Which of 10 crystals that contain antimony has a minimum direct gap of 0.653 eV, to within 0.090 eV? The minimum direct gap is calculated for one candidate at a time, with PBE in VASP.

The following table gives the formation energy for each candidate, as found in earlier calculations.

<table>
<tr><th>candidate</th><th>structure</th><th>formation energy (eV/atom)</th></tr>
<tr><td>Zr4Co4Sb3P</td><td>P-43m</td><td>-0.77</td></tr>
<tr><td>Ta3SbO10</td><td>Amm2</td><td>-2.39</td></tr>
<tr><td>Al2InSbAs2</td><td>Imm2</td><td>-0.29</td></tr>
<tr><td>CuSbS2</td><td>C2/c</td><td>-0.22</td></tr>
<tr><td>Na2Sr6BiSbO12</td><td>R-3</td><td>-2.25</td></tr>
<tr><td>Pb2SbCl</td><td>P3m1</td><td>-0.40</td></tr>
<tr><td>Bi3SbO7</td><td>P-1</td><td>-1.34</td></tr>
<tr><td>NaSbSeS</td><td>R3m</td><td>-0.64</td></tr>
<tr><td>LaTiSbO6</td><td>P312</td><td>-2.63</td></tr>
<tr><td>Ba2BiSbO6</td><td>Fm-3m</td><td>-2.03</td></tr>
</table>

Previous work on crystals that contain antimony shows that a higher formation energy mostly comes with a smaller minimum direct gap, which gives us a sensible order in which to try the candidates. First, Ta3SbO10 is calculated, giving a minimum direct gap of 3.087 eV. The value lies above the target, and the next choice is therefore Al2InSbAs2, with a higher formation energy of -0.29 eV/atom. Its result is 0.307 eV. A linear estimate from the last two results suggests a formation energy of about -0.55 eV/atom. Among those left, NaSbSeS is nearest, with -0.64 eV/atom. Its result is 1.136 eV. From a straight line through the two most recent results, we need a formation energy of about -0.44 eV/atom. Pb2SbCl, with -0.40 eV/atom, is the closest of the remaining candidates and gives 0.710 eV. That is within the tolerance, so the search ends here after four runs.